The volume per atom of GeSnF8 (C2/m) as a function of strain along [010] under uniaxial stress, with a search for a target value

At which strain along [010] under uniaxial stress does the volume per atom of GeSnF8 (C2/m) reach 13.94 Å³, within 0.02 Å³? I answer this with MACE-MPA-0+D3(BJ) calculations in MACE 0.3.16. Only the settings -1, 0, +1 and +2 % can be calculated here.

I start at 0 %, which gives 13.83 Å³. Because stretching a crystal usually gives it more volume and the current value is too low, the next setting to try is +1 %. It gives 13.93 Å³. That is close enough to the target of 13.94 Å³, and the search ends here.